## Tuning the thickness of a film with (110) faces to reach a chosen electron affinity for CsRbSnBr6 (F-43m)

The exercise asked at which thickness of a film with (110) faces the electron affinity of CsRbSnBr6 (F-43m) reached 5.15 eV, within 0.02 eV. Calculations with PBE in GPAW 26.7.0 were used to answer it. The available settings were 3.9, 7.9, 11.8 and 15.7 Å, and no calculations were made between or beyond them.

We began at 3.9 Å and obtained 4.53 eV. With the first run at the end of the available range and its result too low, every remaining candidate lay on one side. We took 7.9 Å next and obtained 4.91 eV. Since the last step had not gone far enough, we continued to 11.8 Å, which gave 5.08 eV. The direction was right, though the step was too small. A run at 15.7 Å, further along, gave 5.14 eV. The result was close enough to 5.15 eV, within the tolerance, and the search stopped here.